Problem: at which biaxial strain in the (0001) plane does the density of Ca2AuBrO2 (R-3m) reach 5.81 g/cm³, to within 0.02 g/cm³? This is answered by calculations with AM05 in Quantum ESPRESSO. Restrict the search to -4.5, -3, -1.5 and 0 %, since these are the only settings at which runs can be carried out.

Run 1 at 0 %: 5.46 g/cm³.

At present the value is too low. It is known that stretching a crystal usually lowers its density, so the search moves to -1.5 %. This gives 5.57 g/cm³.

A straight line through the two latest results meets the target near -4.8 %, so the next run is at -4.5 %: 5.81 g/cm³.

That is close enough to the target, so we stop here.